Goal: a volume per atom of 20.65 Å³ for Zr2Ag (I4/mmm), within 0.01 Å³, by choice of biaxial strain in the (001) plane. The runs are done with PBEsol in the unnamed code. The calculations can be set up for the following settings and no others: -0.75, 0, +0.75 and +1.5 %.

The search begins at 0 %, with a result of 20.57 Å³.

It is known that stretching a crystal usually gives it more volume. The value so far is too low, so the next run uses +0.75 %, with a result of 20.65 Å³. This falls within the tolerance. The search is complete after two runs.